The question is at which biaxial strain in the (001) plane the density of Ni3Ag3Sn2 (Pm) reaches 9.64 g/cm³, within 0.02 g/cm³. Calculations with WC in SIESTA answer it. Calculations are available only at 0, +1.2, +2.4 and +3.6 %, so the answer must be chosen from these settings.

At 0 %, the starting point, the result is 9.80 g/cm³. The value so far is too high. Since stretching a crystal usually lowers its density, the next run uses +1.2 %, which gives 9.69 g/cm³. As the previous step helped but did not suffice, the setting is moved on to +3.6 %. The result is 9.48 g/cm³. The runs at +1.2 % and +3.6 % fall on either side of the target. A run at +2.4 %, lying between the two, gives 9.58 g/cm³. The target of 9.64 g/cm³ falls between the results for the neighbouring settings +1.2 % and +2.4 %, yet both miss it by more than the tolerance. The nearest result is 9.69 g/cm³ for +1.2 %. Linear interpolation places the target at about +1.7 %.